**Minimum optical phonon frequency of NiSi2 (fluorite) and the shear strain between [110] and [001] required for a given value**

At what shear strain between [110] and [001] does the minimum optical phonon frequency of NiSi2 (fluorite) reach 283 cm⁻¹, within 2 cm⁻¹? Calculations with LDA in CP2K are used to answer this. The available runs are limited to the settings 0, +2.25, +4.5 and +6.75 %.

The initial run is made at +4.5 % and gives 294 cm⁻¹.

The value exceeds the target. As one run does not reveal the direction, +6.75 % is tried next, giving 284 cm⁻¹. This falls within the tolerance of the target, so the search ends.